Finding the strain along [001] under uniaxial stress that gives CoPd (Cmmm) the wanted volume per atom

We look for the strain along [001] under uniaxial stress that gives CoPd (Cmmm) a volume per atom of 12.61 Å³, within 0.01 Å³, using PBEsol calculations in VASP 6.6.1. For this exercise, the available settings are limited to -2, -1, 0, +1 and +2 %.

We start at 0 % and obtain 12.66 Å³. So far the result is too high, and it is known that stretching a crystal usually gives it more volume. The search therefore continues with −1 % and obtains 12.63 Å³. A straight line through the last two runs reaches the target at about −1.7 %. The nearest available setting is −2 %, which gives 12.61 Å³. With this, the result is within the tolerance and we stop after three runs.